### TiSi2O6 (C222): volume per atom against biaxial strain in the (001) plane

Target: a volume per atom of 15.48 Å³ for TiSi2O6 (C222), within 0.02 Å³. The biaxial strain in the (001) plane is varied in rigid-ion Morse runs with LAMMPS 22 Jul 2025. Runs are possible only at -3, -2, -1 and 0 %.

A first run at 0 % yields 15.52 Å³. The current result is too high. This points to -2 %, because stretching a crystal usually gives it more volume, and the run at -2 % gives 15.27 Å³. The target lies between the results at -2 % and 0 %, so the next run is at -1 %, between them: 15.40 Å³. The target of 15.48 Å³ falls between the results for -1 % and 0 %, and neither is close enough. The best available is 0 %, with 15.52 Å³. Interpolating linearly between the two gives about -0.3 %.